### A target effective hole mass among crystals that contain arsenic

Calculations with r2SCAN in VASP 6.6.1 are run on 15 crystals that contain arsenic in turn. The aim is an effective hole mass of 0.664 mₑ. The tolerance is 0.080 mₑ. Earlier calculations give the minimum direct gap for every candidate. They are listed below.

```
candidate,structure,minimum direct gap (eV)
Al4AsP2N,R3m,0.33
Al5BAs6,P3m1,0.46
In5AsP4,Cm,0.81
Al3SbAsP,Imm2,1.55
Ga5As2P3,R3m,1.48
K4MgAsP,R3m,0.92
In4As3P,P-43m,0.30
In3As2P,Cmc2_1,0.45
Sc4ZnAs4S,R3m,1.56
AlB3As2N2,Cm,0.37
TiIrAs,half-Heusler,1.12
In4As3P,I-42m,0.31
Ga3SbAsP,Cm,0.76
AlGa5As6,Cm,1.07
ScAg2AsS4,P2/m,0.91
```

The choice of candidates is guided by earlier results for crystals that contain arsenic. In these, the effective hole mass is mostly larger when the minimum direct gap is larger.

The search begins with In4As3P (P-43m), which gives an effective hole mass of 0.059 mₑ. This result is too low. The next candidate therefore has a larger minimum direct gap. It is In5AsP4, with a minimum direct gap of 0.81 eV. Its result is 0.154 mₑ. Since the value is too low, the next crystal needs a larger minimum direct gap. AlGa5As6 has a minimum direct gap of 1.07 eV. Its calculated value is 0.169 mₑ. The value falls short of the target. A crystal with a larger minimum direct gap is chosen next: Ga5As2P3, at 1.48 eV. It gives 0.203 mₑ. The target is higher than this result. The next choice is Sc4ZnAs4S, whose minimum direct gap is larger, at 1.56 eV. It gives 2.138 mₑ. Since the value is too high, the next crystal needs a smaller minimum direct gap. Al3SbAsP has a minimum direct gap of 1.55 eV. Its calculated value is 0.271 mₑ. The search is complete, and it did not find the wanted crystal. Its minimum direct gap should fall between 1.55 eV and 1.56 eV, given the results and the rule used to choose candidates. No remaining candidate falls there. The closest result, 0.271 mₑ, belongs to Al3SbAsP. This took six runs in all.